Aim of this series: the pressure giving Al12CuRu (Amm2) a density of 3.715 g/cm³ within 0.020 g/cm³, found from runs with PBE in VASP 6.6.1. Only the settings 0, 2.5, 5 and 10 GPa were available for runs.

First run at 0 GPa: 3.622 g/cm³. The value so far was too low. Since pressure raises the density, the next run used 2.5 GPa, on the side this pointed to, and gave 3.715 g/cm³. The search ended here, since the result was inside the tolerance. Total: two runs.